Calculations with SevenNet-l3i5 in SevenNet are used to establish the biaxial strain in the (0001) plane that gives Cd2SeS (R3m) a density of 4.95 g/cm³, to within 0.01 g/cm³. Runs are limited to the following settings: 0, +0.5, +1 and +1.5 %.

At 0 %, a value of 4.98 g/cm³ is obtained.

A value that is too high has been obtained up to this point. Given that stretching a crystal usually lowers its density, the next run is made at +0.5 %. The result is 4.95 g/cm³. With this result inside the tolerance, the search is complete after two runs.